This search looks for the pressure that gives Fe3Si (Fm-3m) a Fermi velocity of 2.3 ×10⁵ m/s, with a tolerance of 0.1 ×10⁵ m/s. All runs use PBE in GPAW 26.7.0 with local orbitals. Runs are available only at 0, 5, 10 and 20 GPa.

The search starts at 0 GPa, which gives 2.5 ×10⁵ m/s.

With the extreme setting, the first result was too high. The search therefore continued on the one remaining side with 10 GPa, which gave 2.0 ×10⁵ m/s.

A linear estimate points to roughly 4.0 GPa, so the next run is at the nearest setting, 5 GPa. It gives 2.3 ×10⁵ m/s.

The value is close enough to the target, so no further run is needed. The search took three runs.